Among 13 crystals of space group I-4, one with a lattice thermal conductivity at 300 K of 16.62 W/(m K), within 2.00 W/(m K), is sought. The lattice thermal conductivity at 300 K is calculated for one candidate after another with PET-OMat-S in UPET 0.3.1.

Known values of the mean atomic mass are given for all candidates in the following table.

```
candidate   mean atomic mass (u)
GaCuHg2S4                   82.8
Cu2ZnSnSe4                  78.4
LiZnPS4                     33.1
LiCdPS4                     39.8
LiSnBO4                     28.6
Cd2GeSnAs4                  89.5
Al2CdS4                     42.1
LiGeBO4                     22.1
BAsO4                       25.0
Al2GaBN4                    23.8
Cu2ZnSnS4                   54.9
Al2GaInN4                   36.8
BPO4                        17.6
```

The choice is guided by earlier results for crystals of space group I-4, in which those with a higher mean atomic mass mostly have a lower lattice thermal conductivity at 300 K.

1. As the first candidate, BPO4 is calculated, and its lattice thermal conductivity at 300 K comes out as 47.59 W/(m K).
2. The value lies above the target. The next candidate, Cu2ZnSnS4, has a higher mean atomic mass (54.9 u) and yields 7.72 W/(m K).
3. Linear estimation from the last two results gives a mean atomic mass of about 46.6 u. The nearest remaining candidate, Al2CdS4 (42.1 u), is calculated and gives 6.16 W/(m K).
4. Against the rule of thumb, the result for Al2CdS4 lies further from the target, so other factors besides the mean atomic mass must play a role. The search continues. As the value is too low, LiSnBO4 is calculated next, its mean atomic mass being lower at 28.6 u. The result is 7.81 W/(m K).
5. Too low a value is obtained, so the search moves to a lower mean atomic mass. For LiGeBO4, with 22.1 u, the result is 17.31 W/(m K).

The crystal sought is thus found after five runs.